Finding the strain along [11-20] under uniaxial stress at which MoN (NiAs type) reaches a target density

Calculations with PBE in CP2K 2026.2 are used to find the strain along [11-20] under uniaxial stress at which the density of MoN (NiAs type) equals 8.840 g/cm³ to within 0.010 g/cm³. Within this work, runs are possible at 0, +1.5, +3 and +4.5 % and at no other settings.

The first run, at +1.5 %, gives 8.907 g/cm³. It is known that stretching a crystal usually lowers its density. With the present value too high, the next run therefore uses +3 %, which yields 8.841 g/cm³. The tolerance is satisfied at this point, which concludes the search.